The question addressed here is which of 10 crystals of the Cu3Au type has an elastic constant C12 of 177 GPa, within 4 GPa. The elastic constant C12 is calculated with LDA in GPAW, one candidate at a time.

The table below gives, for each candidate, the volume per atom from earlier calculations.

```json
[
  {"candidate": "LaPd3", "volume per atom (Å³)": 17.5},
  {"candidate": "Al3Rh", "volume per atom (Å³)": 13.9},
  {"candidate": "Ag3Au", "volume per atom (Å³)": 16.2},
  {"candidate": "Pd3Ru", "volume per atom (Å³)": 13.9},
  {"candidate": "Ti3Hg", "volume per atom (Å³)": 16.4},
  {"candidate": "AgMo3", "volume per atom (Å³)": 15.0},
  {"candidate": "VAu3", "volume per atom (Å³)": 16.4},
  {"candidate": "CuAu3", "volume per atom (Å³)": 15.5},
  {"candidate": "NiW3", "volume per atom (Å³)": 14.0},
  {"candidate": "Cd3Ni", "volume per atom (Å³)": 16.3}
]
```

The choice is guided by earlier results for crystals of the Cu3Au type, in which those with a larger volume per atom mostly have a lower elastic constant C12.

The first candidate is VAu3, whose elastic constant C12 comes out as 172 GPa. Since the value is too low, a candidate with a smaller volume per atom follows, namely Cd3Ni with 16.3 Å³. The calculation gives 103 GPa. Contrary to expectation from the rule of thumb, the result for Cd3Ni moved away from the target. The volume per atom is thus only a partial guide, and the search goes on. Since the value is too low, a candidate with a smaller volume per atom follows, namely AgMo3 with 15.0 Å³. The calculation gives 224 GPa. A straight line through the last two results puts the target at a volume per atom of about 15.5 Å³. Of those left, CuAu3 comes nearest (15.5 Å³), and it gives 176 GPa. This crystal is the one looked for, and no further candidates need to be examined.